The question was what pressure brings the band gap of Li2Te (antifluorite) to 2.42 eV, give or take 0.01 eV. I searched for the answer with PBE in VASP 6.6.1. Runs are possible only at 0, 1.5, 3 and 4.5 GPa.

At 0 GPa, the first result was 2.49 eV.

The value from my first run was too high, and that run had used the last setting available in that direction. That left one side only, so I tried 1.5 GPa and got 2.43 eV. This is close enough to 2.42 eV, and the search ended with that run.